Share of Na replaced by Li needed for a chosen lattice parameter b in Na6ZnGa2 (C2/m)

Question: at which share of Na replaced by Li does the lattice parameter b of Na6ZnGa2 (C2/m) reach 5.1766 Å, within 0.0400 Å? We answer this with PBEsol calculations in GPAW 26.7.0. Runs are only possible at 0, 33.3, 50, 83.3 and 100 %.

The first run, at 83.3 %, gives 4.6292 Å. This is too low. One run does not show which way to go, so we try 33.3 % next. It gives 5.1524 Å. That is close enough to 5.1766 Å. We stop after two runs.